### Tuning the density of BaMn2Bi2 (I4/mmm) by biaxial strain in the (100) plane

I need the biaxial strain in the (100) plane at which BaMn2Bi2 (I4/mmm) has a density of 7.87 g/cm³, with a tolerance of 0.02 g/cm³. To find it I ran PBEsol calculations in VASP 6.6.1 at several settings. For this check, calculations are possible at 0, +1.2, +2.4 and +3.6 % only, and I cannot add intermediate settings.

A first calculation at +3.6 % yields 7.74 g/cm³.

It is known that stretching a crystal usually lowers its density. The value I have is too low, so I stepped to +1.2 % on the appropriate side and obtained 7.98 g/cm³.

The straight line through the last two results meets the target at about +2.3 %. At +2.4 %, the closest setting, the result is 7.86 g/cm³.

That is within tolerance, so I stopped there.

All runs from the steps above appear below in chronological order.

| strain (%) | density (g/cm³) |
|---|---|
| 3.6 | 7.74 |
| 1.2 | 7.98 |
| 2.4 | 7.86 |